**Log: volume per atom of W (bcc) as a function of share of W replaced by In**

Goal: a volume per atom of 25.7 Å³ for W (bcc), within 0.5 Å³, by tuning the share of W replaced by In. Calculations: PBEsol in VASP. The settings open to me are 0, 25, 50, 75 and 100 %, and nothing else.

Run 1 at 50 %: 17.6 Å³.

Too low. With a single point I cannot tell the direction, so I tried 25 % as well and got 16.6 Å³.

Further from the target than before. On the other side, 75 % gives 20.6 Å³.

Closer, but not there yet. Going further in the same direction, 100 % gives 25.8 Å³.

Close enough to 25.7 Å³. Search done.

I estimate by interpolation that exactly 25.7 Å³ lies at about 99.5 %.